Among 9 crystals that contain lanthanum, we look for one with a transverse speed of sound of 2.576 km/s within 0.080 km/s. The transverse speed of sound is calculated for one candidate at a time with MACE-MPA-0 in MACE. The mean atomic mass is available for all candidates and appears in the following table.

```
candidate             mean atomic mass (u)
Li3LaMn2 (P6/mmm)                    44.93
LaZnPO (R-3m)                        62.82
LaNbGe2O8 (I-4m2)                    42.09
LaYNb2O8 (C2)                        45.13
LaInTeO (R3m)                        99.33
La2Sc8AlInN12 (C2/m)                 39.47
NaLaZr2O6 (Cmmm)                     44.03
LaLu2AlO6 (Pmn2_1)                   61.18
La8Sn5Pb (I-4)                      136.57
```

We rely on a trend found in earlier results for crystals that contain lanthanum. A higher mean atomic mass there mostly comes with a lower transverse speed of sound. This trend informs which candidate to try.

Starting with LaYNb2O8, the result is 2.938 km/s. Since the value is too high, LaLu2AlO6 is taken next for its higher mean atomic mass of 61.18 u. The result is 2.562 km/s. The result agrees with the target of 2.576 km/s within the tolerance. This crystal is the one looked for.